The task was to find the share of Cd replaced by Mg at which the mean nearest-neighbour distance of CdO (rock salt) reached 2.1256 Å, within 0.0100 Å. This was determined with PBE calculations in Quantum ESPRESSO 7.5. The available runs covered 0, 25, 50, 75 and 100 %, and nothing in between or beyond.

At 50 %, the initial run yielded 2.2910 Å. Too high. A further run at 0 % was made to establish the direction and returned 2.3897 Å. That step was in the wrong direction. A run at 75 % on the opposite side followed and returned 2.2225 Å. The step had not gone far enough. Going on to 100 % gave 2.1271 Å. With 2.1271 Å at 100 %, the target was reached. The search was closed after four runs.